**BaGaGeH (P3m1): finding the biaxial strain in the (11-20) plane that gives the wanted density**

The task is to find the biaxial strain in the (11-20) plane that brings the density of BaGaGeH (P3m1) to 5.303 g/cm³, within 0.020 g/cm³. Calculations with r2SCAN in GPAW 26.7.0 answer it. We restrict the search to 0, +1.5, +3 and +4.5 %, since the setup allows runs at these settings only.

Our first run uses 0 % and returns 5.439 g/cm³. The current value is too high, and stretching a crystal usually lowers its density. The next run therefore uses +1.5 % and returns 5.310 g/cm³. The result matches 5.303 g/cm³ within the tolerance, and the search stops after two runs.